### Pressure as a handle on the mean nearest-neighbour distance of NbN (WC type)

At which pressure does the mean nearest-neighbour distance of NbN (WC type) come to 2.237 Å, within 0.001 Å? Calculations with PET-OMat-S in UPET 0.3.1 answer this. The settings that can be run are 0, 1.5, 3 and 4.5 GPa, and nothing in between.

At 0 GPa, the first run gives 2.247 Å. So far the result is too high, and it is known that pressure usually brings the atoms closer together. The search therefore continues with 3 GPa and obtains 2.240 Å.

A straight line through the last two runs reaches the target at about 4.3 GPa. The nearest available setting is 4.5 GPa, which gives 2.237 Å. With this, the result is within the tolerance and we stop after three runs.